A crystal with the wanted shear modulus, picked from crystals that contain arsenic

Task: among 13 crystals that contain arsenic, find one with a shear modulus of 15 GPa to within 2 GPa. Candidates are calculated one after another with PBEsol in the unnamed plane-wave code.

Earlier calculations give the volume per atom for all candidates, collected in this table.

| candidate | volume per atom (Å³) |
|---|---|
| Ga3AsN2 (I-4m2) | 14.534 |
| B4AsP3 (R3m) | 12.034 |
| In4Bi3As (P-43m) | 35.296 |
| AlInAsP (P3m1) | 24.019 |
| PtAs (NiAs type) | 17.562 |
| AlInSbAs (P3m1) | 28.590 |
| GaIn6As7 (R3) | 27.338 |
| InAs (zinc blende) | 28.194 |
| In2BAsP2 (Cm) | 20.641 |
| In2BiAs (P-4m2) | 32.808 |
| Li9Sb2As (Immm) | 16.102 |
| TaAs (rock salt) | 17.630 |
| Ga2In5As7 (R3m) | 26.627 |

The choice is guided by earlier results for crystals that contain arsenic, where a larger volume per atom mostly came with a lower shear modulus. TaAs goes first and gives 47 GPa. Since the value exceeds the target, the next candidate is AlInAsP, whose volume per atom is larger at 24.019 Å³. Its result is 34 GPa. From a straight line through the last two results, we'd want a volume per atom near 33.357 Å³. In2BiAs comes nearest (32.808 Å³) and gives 18 GPa. A straight line through the last two results puts the target at a volume per atom of about 34.456 Å³. Of those left, In4Bi3As (35.296 Å³) is closest, and it gives 15 GPa. That settles it: this is the crystal we were looking for.